We search 10 crystals of two elements for a density of 5.741 g/cm³, within 0.200 g/cm³. One candidate is calculated at a time, with LDA in SIESTA 5.4.2. The mean atomic mass is already known for each candidate:

| candidate | structure | mean atomic mass (u) |
|---|---|---|
| LiO | P6_3/mmc | 11 |
| SnS2 | P6_3mc | 61 |
| Ta2O5 | I4/mmm | 63 |
| GeC | zinc blende | 42 |
| Al2Pt | I4/mmm | 83 |
| Ni3Ge | Cu3Au type | 62 |
| CoGe | P6_3/mmc | 66 |
| ZnS | NiAs type | 49 |
| NaPd | Fd-3m | 65 |
| HfO2 | I4_1/amd | 70 |

For crystals of two elements, earlier results link the two properties. Those with a higher mean atomic mass mostly have a higher density. The next candidate is chosen on this basis. The first candidate is HfO2. Its density comes out as 8.625 g/cm³. Too high. We pick a candidate with a lower mean atomic mass, ZnS (49 u). The result is 5.127 g/cm³. Linear estimate: a mean atomic mass of about 53 u. Nearest remaining candidate: SnS2 (61 u). Result: 4.634 g/cm³. The result for SnS2 moved away from the target, against the rule of thumb. So mean atomic mass is not all that counts. The search goes on. To bring the value up, we pick a crystal whose mean atomic mass is higher: CoGe, at 66 u. The result is 7.088 g/cm³. The last two results give a linear estimate: a mean atomic mass of about 63 u. Of the candidates left, Ta2O5 is closest, at 63 u. It gives 5.745 g/cm³. This is the crystal the search looked for.